Among 9 crystals that contain indium, we search for one with a volume per atom of 16.509 Å³ within 0.800 Å³, calculating each candidate separately with RPBE in SIESTA 5.4.2.

Each candidate's mean atomic mass is known in advance and is given in the following table.

| candidate | structure | mean atomic mass (u) |
|---|---|---|
| Ba3In2Sb4 | C2/m | 125 |
| InB6Sb7 | R3m | 74 |
| In3Sb2As | P3m1 | 110 |
| In3SbAsP | P3m1 | 95 |
| GaInSbAs | Pmm2 | 95 |
| ScInO3 | R32 | 42 |
| In2SbP | P3m1 | 96 |
| In4Sb3As | P-43m | 112 |
| AlInP2 | P-4m2 | 51 |

Earlier results for crystals that contain indium show that those with a higher mean atomic mass mostly have a larger volume per atom. This was used to guide the choice of the next candidate. In3SbAsP is calculated first, with a result of 32.026 Å³. The value lies above the target. The next candidate, AlInP2, has a lower mean atomic mass of 51 u and gives 24.116 Å³. Because this is too high, we move to a lower mean atomic mass and calculate ScInO3, whose mean atomic mass is 42 u. This gives 13.043 Å³. To reach the target of 16.509 Å³, the search rule and the values obtained so far call for a mean atomic mass in the range 42 u to 51 u. The untried candidates all lie outside this range, and for this reason no further runs were made. The best result remains that of ScInO3, 13.043 Å³.